Goal: find, among 14 crystals that contain calcium, one with a Young's modulus of 52.32 GPa (±6.00 GPa). Each candidate is calculated in turn with PBEsol in GPAW 26.7.0. Previous calculations provide the formation energy for each candidate, listed below.

| candidate | structure | formation energy (eV/atom) |
|---|---|---|
| CaS | rock salt | -2.215 |
| CaLiGa | P-6m2 | -0.250 |
| CaMg2BiAs | P3m1 | -0.725 |
| SrCaTi2O6 | Fm-3m | -3.197 |
| CaPbO2 | P-6m2 | -1.876 |
| CaO | rock salt | -3.025 |
| Rb2Ca2SbAs | P4mm | -0.818 |
| Ca4Se3O | Pm-3m | -2.027 |
| CaYAsS | P4/mmm | -1.852 |
| CaAlSbO | P6_3mc | -1.623 |
| CaLiSb | P4/nmm | -0.942 |
| CaGa2Se4 | I-4 | -0.945 |
| CaLi4MgSi2 | R3m | -0.237 |
| CaAl2Se4 | I-4 | -1.138 |

Going by past results for crystals that contain calcium, those with a higher formation energy mostly show a lower Young's modulus, and the candidate is chosen accordingly. First up: SrCaTi2O6, giving 285.15 GPa. Above the target. A higher formation energy is tried with CaLiGa (-0.250 eV/atom), which gives 35.61 GPa. As the value fell short of the target, CaMg2BiAs, whose formation energy is lower at -0.725 eV/atom, was calculated next and gave 71.59 GPa. Result: nothing found. To reach 52.32 GPa, the crystal would need a formation energy in the range -0.725 eV/atom to -0.250 eV/atom, judging by the runs so far and the search rule. None of the candidates not yet tried lies there. The closest was CaLiGa, with 35.61 GPa.